Goal: among 11 crystals that contain arsenic, find one whose formation energy is −0.32 eV/atom within 0.06 eV/atom. Calculations use MACE-MPA-0+D3(BJ) in MACE, one crystal at a time.

We already have the mean nearest-neighbour distance of every candidate from earlier calculations. The table shows them.

\begin{tabular}{lrr}
\hline
candidate & structure & mean nearest-neighbour distance (Å) \\
\hline
Zn4Si3GeAs8 & P-4 & 2.3957 \\
Al6SbAs5 & P3m1 & 2.4624 \\
CaAs2O6 & P-31m & 1.9160 \\
GePbAs2 & Cm & 2.6038 \\
Zn2As2O7 & C2/m & 1.7715 \\
In4As3P & P-43m & 2.6019 \\
RbAsO2 & Pbcm & 2.0396 \\
Al3Ga2As3P2 & Cm & 2.3868 \\
In7BAs2P6 & Pm & 2.4283 \\
In5SbAs2P2 & I-4m2 & 2.6242 \\
Ga6As5N & P31m & 2.2510 \\
\hline
\end{tabular}

Earlier results for crystals that contain arsenic show that a larger mean nearest-neighbour distance mostly goes with a higher formation energy. This guides the choice.

The first candidate is In5SbAs2P2. Its formation energy comes out as −0.14 eV/atom. Above target. In4As3P has a smaller mean nearest-neighbour distance, 2.6019 Å, and gives −0.18 eV/atom. This is too high, so we pick a crystal with a smaller mean nearest-neighbour distance: Al6SbAs5, at 2.4624 Å. It gives −0.35 eV/atom. Al6SbAs5 gives −0.35 eV/atom, close enough to −0.32 eV/atom. Total: three runs.